The task is to find the biaxial strain in the (11-20) plane that brings the density of V5CN4 (R-3m) to 6.01 g/cm³, within 0.02 g/cm³, using r2SCAN in the unnamed code. Our options for the calculation are -2, -1, 0, +1 and +2 %. Any answer has to be one of these.

The first run, at 0 %, gives 6.17 g/cm³. With the value too high, and given that stretching a crystal usually lowers its density, the next setting to try is +2 %. It gives 6.01 g/cm³. Here the result is inside the tolerance, and the search is done after two runs.